Searching single layers for a given electron affinity

Let's find a crystal among 14 single layers whose electron affinity is 2.47 eV, within 0.10 eV. We run SIESTA 5.4.2 with vdW-DF-cx on one candidate at a time. Earlier calculations give us the band gap of every candidate, as listed here:

```json
[
  {"candidate": "ZrTi2S6", "band gap (eV)": 0.26},
  {"candidate": "MoTe2", "band gap (eV)": 1.11},
  {"candidate": "GeSnSb4Te8", "band gap (eV)": 0.63},
  {"candidate": "WMoS4", "band gap (eV)": 1.83},
  {"candidate": "AlN", "band gap (eV)": 3.08},
  {"candidate": "MnBi2Te4", "band gap (eV)": 0.84},
  {"candidate": "Ge2SeS", "band gap (eV)": 1.32},
  {"candidate": "HfS2", "band gap (eV)": 1.13},
  {"candidate": "AlCl3", "band gap (eV)": 5.41},
  {"candidate": "GeSnSe4", "band gap (eV)": 0.29},
  {"candidate": "InSe", "band gap (eV)": 1.70},
  {"candidate": "CdPb2Br6", "band gap (eV)": 3.18},
  {"candidate": "P", "band gap (eV)": 0.77},
  {"candidate": "SnI2", "band gap (eV)": 2.24}
]
```

We can use a trend from earlier results: among single layers, when the band gap goes up, the electron affinity mostly goes down. So when the electron affinity should be smaller, we pick a candidate whose band gap is larger.

The first candidate is P, which gives 4.25 eV. The result exceeds the target, so a larger band gap is needed. CdPb2Br6 has 3.18 eV and gives 3.54 eV. The result exceeds the target. The next choice, AlCl3, has a larger band gap of 5.41 eV and gives 2.42 eV. This is the one, so we stop the search here.